# Finding the pressure that gives NbAlO4 (P-4m2) the wanted change in volume per atom

The question is at which pressure the change in volume per atom of NbAlO4 (P-4m2) reaches -1.0 %, within 0.2 %. I answered it with PBE calculations in CP2K. Keep in mind that runs are only possible at 2, 4, 6 and 8 GPa, so the answer has to be one of those settings.

First run: 8 GPa, giving -4.2 %.

Since the first run used an extreme setting and its value was too low, the search can only move one way from there. The next run, with 6 GPa, gave -3.2 %.

A straight-line fit to the last two runs points to about 1.6 GPa. The nearest setting is 2 GPa, with a result of -1.1 %.

This one is inside the tolerance, which ends the search.